# Screening crystals of space group Pnma for a target volume per atom

The workflow calculates the volume per atom of 10 crystals of space group Pnma, one at a time. It stops when a result lies within 0.30 Å³ of 11.66 Å³. The calculations use PBE in VASP. For all candidates, the mean atomic mass is known in advance. It is listed in the following table.

| candidate | mean atomic mass (u) |
|---|---|
| VNiP | 47 |
| TiCrSn | 73 |
| CoGe | 66 |
| KCrSb4 | 96 |
| LuIn4Ni2 | 107 |
| LaGaFe5 | 70 |
| PdSn | 113 |
| CrFeP | 46 |
| RhGe | 88 |
| Al3Ni | 35 |

Earlier results cover crystals of space group Pnma. They show that a higher mean atomic mass mostly comes with a larger volume per atom. The workflow uses this to pick candidates.

LuIn4Ni2 is calculated first. It gives 19.78 Å³. The value is too high. CoGe is calculated next, because its mean atomic mass of 66 u is lower. The result is 13.24 Å³. The linear estimate through the last two points is a mean atomic mass of about 56 u. No remaining candidate matches it exactly. VNiP is nearest, at 47 u, and gives 11.66 Å³. Its result matches the target of 11.66 Å³ within the tolerance. This crystal is the one sought.